Selection of a crystal by volume per atom from crystals that contain barium

This search looked for a volume per atom of 29.61 Å³, within 0.60 Å³, among 10 crystals that contain barium. The volume per atom was computed candidate by candidate with PBEsol in GPAW. For all candidates, the mean atomic mass was known beforehand:

| candidate | structure | mean atomic mass (u) |
|---|---|---|
| BaGe4 | I4/mmm | 86 |
| Ba3P2S8 | P-3m1 | 56 |
| BaAg2As2 | I4/mmm | 101 |
| Ba2ZrHfO6 | R-3m | 64 |
| BaSiF6 | R-3m | 35 |
| BaSrZrHfO6 | P4/mmm | 59 |
| BaPtSi3 | I4mm | 83 |
| Cs3Ba | Fm-3m | 134 |
| Ba2HgH6 | I4/mmm | 53 |
| Ba2Zr2Te3Se3 | Amm2 | 108 |

Earlier results for crystals that contain barium showed that those with a higher mean atomic mass mostly had a larger volume per atom. This trend guided the choice of candidates. Candidate 1, BaAg2As2, gave a volume per atom of 22.65 Å³. Too low. A higher mean atomic mass was sought, and Ba2Zr2Te3Se3, at 108 u, gave 29.97 Å³. The result for Ba2Zr2Te3Se3, 29.97 Å³, met the target of 29.61 Å³. The search ended after two runs.